Among 13 crystals of space group R3m that contain phosphorus, one with an estimated Vickers hardness of 5.0 GPa, within 0.1 GPa, is sought. Calculations use MACE-MPA-0 in MACE 0.3.16, one candidate per run.

For each candidate, the bulk modulus is available from earlier calculations. The values are as follows.

```
candidate    bulk modulus (GPa)
Al2Ga5As5P2                  76
Al4AsP3                      94
In5P3N2                      77
GaIn4As2P3                   60
Al2AsP                       91
GaBAsP                       89
Ga5SbAs2P2                   64
Ga4InP5                      76
Ga3InSbP3                    66
B5P4N                       173
Al8P7N                       98
Ga5P4N                       82
Ga3In2P5                     72
```

In earlier results for crystals of space group R3m that contain phosphorus, the bulk modulus and the estimated Vickers hardness mostly rise together. A candidate with a higher bulk modulus is therefore expected to have a higher estimated Vickers hardness. The search starts with Ga3In2P5: estimated Vickers hardness is 5.3 GPa. The result is above target. Next is Ga5SbAs2P2, with a lower bulk modulus of 64 GPa, giving 5.0 GPa. The result lies within the tolerance, so the search stops at this crystal.